We are looking among 14 crystals that contain sodium for one with a minimum direct gap of 1.43 eV, give or take 0.20 eV. Candidates are calculated one by one with PBEsol in VASP.

For each candidate, the formation energy from earlier calculations is listed below.

| candidate | structure | formation energy (eV/atom) |
|---|---|---|
| NaCuH2O2 | Pm | -0.948 |
| Cs2NaBiCl6 | Fm-3m | -1.656 |
| Na2Cu2TeSe | P4mm | -0.511 |
| Na2Li3F5 | I4/mmm | -2.821 |
| NaAsF4 | Pmn2_1 | -2.236 |
| NaAuCl4 | P2_1/c | -0.868 |
| NaO | P-62m | -1.118 |
| NaClO4 | F-43m | -0.563 |
| Na2H2SO | Pm | -1.000 |
| NaInGeF6 | F-43m | -2.418 |
| CsRbNaYCl6 | F-43m | -2.169 |
| NaMgBi | P4/nmm | -0.414 |
| NaInTe2 | I4/mcm | -0.557 |
| NaTlSb2S4 | C2/m | -0.514 |

Within crystals that contain sodium, the minimum direct gap is mostly smaller when the formation energy is higher, based on earlier results. We lean on that here.

The first candidate is Na2Cu2TeSe, and its minimum direct gap comes out at 0.18 eV.

Too low. Next is Na2H2SO, whose formation energy is lower at -1.000 eV/atom, and it gives 3.11 eV.

From the last two runs, a linear estimate suggests a formation energy near -0.720 eV/atom. NaAuCl4 is closest among the rest at -0.868 eV/atom, and it comes out at 1.41 eV.

This is the crystal we were looking for, so the search stops after three runs.